# Finding a target shear modulus in crystals that contain tin

Among 16 crystals that contain tin, we look for a shear modulus of 25.81 GPa within 6.00 GPa. Candidates are run one after another, with PET-OMAD-S+D3(BJ) in UPET.

We already have the volume per atom of every candidate from earlier calculations. The table shows them.

```
candidate     structure  volume per atom (Å³)
Zn2SiSnN4            Pc                  11.5
HfSnCl8             P-1                  25.3
MgSnN2            I-42d                  13.7
Si7SnC8             R3m                  10.8
Si5SnC6              Cm                  11.0
Mg4Si3SnN8         P3m1                  11.3
Zn4SiGeSn2N8         P1                  11.8
HfSnCl8              P2                  25.4
Rb2GeSnBr6       P4/mmm                  33.6
SiGe4SnN8            Pm                  12.3
Cs2Sn2Br3Cl3       P4mm                  34.4
Si4SnC5             R3m                  11.2
Si5SnC6            P3m1                  11.0
CsRbSn2Cl6       P4/mmm                  32.1
Si2Ge3SnN8           Pm                  12.1
Ge5SnC6            P31m                  12.3
```

Earlier results for crystals that contain tin show that a larger volume per atom mostly goes with a lower shear modulus. This guides the choice. The first candidate is Si2Ge3SnN8. Its shear modulus comes out as 69.79 GPa. Since the result is too high, the next candidate has a larger volume per atom: MgSnN2, at 13.7 Å³, giving 58.76 GPa. Above target. HfSnCl8 (P-1) has a larger volume per atom, 25.3 Å³, and gives 7.98 GPa. No crystal was found. The wanted volume per atom should fall between 13.7 Å³ and 25.3 Å³, going by the results and the rule behind the search. None of the remaining candidates falls there. HfSnCl8 (P-1) came closest, with 7.98 GPa. The target was 25.81 GPa.